At which biaxial strain in the (0001) plane does the volume per atom of LiAlO2 (R-3m) come to 8.156 Å³, within 0.020 Å³? This was determined from PBE+D4 calculations in CP2K. Only a fixed set of settings can be used for the runs, namely -0.75, 0, +0.75 and +1.5 %.

Starting at 0 %, the result is 8.042 Å³. The value so far is too low. Since stretching a crystal usually gives it more volume, the next run uses +1.5 %, which gives 8.260 Å³. From a straight line through the two most recent results, the target should be met near +0.78 %. The run was made at +0.75 %, the nearest possible setting, giving 8.150 Å³. The target of 8.156 Å³ is thus met within tolerance, and the search stops here.